**Finding the biaxial strain in the (0001) plane that gives InAg2Sn (P3m1) a chosen volume per atom**

At which biaxial strain in the (0001) plane does the volume per atom of InAg2Sn (P3m1) reach 21.349 Å³, within 0.040 Å³? Calculations with PBEsol in the unnamed code answer this. Calculations are available only at the following settings: -1.6, -0.8, 0, +0.8 and +1.6 %.

At 0 %, the first calculation gives 20.999 Å³.

The value so far is too low. Since stretching a crystal usually gives it more volume, the next setting should lie on the side this indicates, so we try +0.8 %. It gives 21.183 Å³.

From a straight line through the two most recent results, the target lies at about +1.52 %. So the next run is at +1.6 %, the nearest available setting. It gives 21.324 Å³.

At +1.6 % we obtain 21.324 Å³, which meets the target. In total the search needed three runs.

For reference, the runs described above are collected in the following table, in the order they were carried out.

```
strain (%)  volume per atom (Å³)
0                         20.999
0.8                       21.183
1.6                       21.324
```